This section describes a search for the pressure at which the calculated density of NbSO (Cmmm) equals 5.25 g/cm³ within 0.01 g/cm³. All runs used PBE as implemented in VASP 6.6.1. Runs are available at 0, 3, 6 and 9 GPa and at no other settings.

The initial setting of 0 GPa results in 4.99 g/cm³. The current value is too low. As pressure raises the density, the appropriate next setting is 6 GPa, and this yields 5.17 g/cm³. From the last two runs, a linear estimate puts the target at approximately 8.7 GPa. At 9 GPa, the closest available setting, the value is 5.25 g/cm³. As this falls within the tolerance, the search stops, having taken three runs in total.